We searched for the biaxial strain in the (001) plane that brought the volume per atom of Sr2HfTiO6 (Fm-3m) to 13.4 Å³, within 0.1 Å³, using PET-MAD-S 1.6 calculations performed with UPET 0.3.1. The grid of settings comprised 0, +0.8, +1.6 and +2.4 % only.

At +0.8 %, the initial calculation yielded 13.0 Å³. The value obtained so far was too low. Since stretching a crystal usually gives it more volume, the next run used +2.4 %, which gave 13.4 Å³. With this result inside the tolerance, the search ended.